## Selection by band gap among crystals of three elements

Among 11 crystals of three elements, one with a band gap of 4.1 eV, within 0.2 eV, is sought. Candidates are calculated one at a time with SCAN in VASP 6.6.1. Structures had been relaxed with PBE before these calculations.

Known mean atomic mass of the candidates:

| candidate | structure | mean atomic mass (u) |
|---|---|---|
| ZrHfO4 | P2_1/c | 55.6 |
| Cd5Pb3Te8 | Cm | 137.8 |
| Ta2CN | Pmmm | 97.0 |
| ZnPbS2 | P3m1 | 84.2 |
| Zn2P2O7 | C2/m | 27.7 |
| SnBi2Se3 | Immm | 128.9 |
| Ti2SiGe | Pmmm | 49.1 |
| MgZnO2 | Cm | 30.4 |
| ScInO3 | R3c | 41.6 |
| LaLuF6 | P2/m | 53.5 |
| TiIrO3 | R3c | 57.6 |

The choice is guided by earlier results for crystals of three elements: where the mean atomic mass is higher, the band gap is mostly smaller.

First candidate: MgZnO2, giving 2.3 eV. Too low. Next is Zn2P2O7, whose mean atomic mass is lower at 27.7 u, giving 4.1 eV. This crystal meets the target 4.1 eV within the tolerance and ends the search after two runs.